# Finding a crystal with a chosen shear modulus among crystals of space group P6_3/mmc that contain tin

Which of these 16 crystals of space group P6_3/mmc that contain tin has a shear modulus of 41.89 GPa, within 1.00 GPa? The shear modulus is calculated for one candidate at a time with MACE-MPA-0 in MACE 0.3.16.

Here is the mean nearest-neighbour distance of each candidate, from earlier calculations.

| candidate | mean nearest-neighbour distance (Å) |
|---|---|
| ScAuSn | 2.87 |
| In2CuSn3 | 2.87 |
| LiCuSn | 2.71 |
| CuAg2Sn3 | 2.75 |
| ZrNi2Sn | 2.61 |
| Cu3Sn | 2.64 |
| SrSnPb | 3.15 |
| Li9Sn4 | 2.80 |
| Na2AgSn | 3.05 |
| MgCu2Sn | 2.56 |
| SrLiSn | 3.13 |
| Na2InSn | 3.14 |
| SrInSn | 3.08 |
| SrAlSn | 2.95 |
| CoCuSn | 2.56 |
| Mg3Sn | 3.16 |

For crystals of space group P6_3/mmc that contain tin, the mean nearest-neighbour distance and the shear modulus have mostly moved in opposite directions in earlier results. So we pick candidates with that in mind. The first candidate is SrInSn. Its shear modulus comes out at 22.81 GPa. That is too low, so next is a crystal with a smaller mean nearest-neighbour distance. This is ScAuSn, at 2.87 Å, and it gives 41.88 GPa. That matches 41.89 GPa within the tolerance, so this is our crystal.